Which share of Ge replaced by Si gives Ge (diamond) a maximum zone-centre vibration frequency of 207.0 cm⁻¹, within 10.0 cm⁻¹? This is found by calculation, with CHGNet 0.3.0 in the chgnet package. Calculations are limited to 0, 12.5, 50, 75 and 100 %.

First run at 75 %: the result is 304.6 cm⁻¹. The value is above the target. With only one run the direction is unclear, so 50 % is tried next, giving 238.6 cm⁻¹.

Right direction, too short a step. At 12.5 %, further on, the value is 213.2 cm⁻¹. That is within the tolerance, so the search ends here.